Runs with PBE+D3(BJ)-ATM in the unnamed code were made to find the thickness of a film with (110) faces at which KCl (rock salt) had a band gap of 4.403 eV, within 0.008 eV. Calculations could be carried out only at 6.8, 11.3, 15.8 and 20.3 Å.

At 20.3 Å, the first run gave 4.419 eV.

A value that was too high came from the first run, which had used the setting at the end of the range. The search therefore continued with 15.8 Å on the only side left, and this run gave 4.399 eV. The tolerance was met at this point, and the search ended.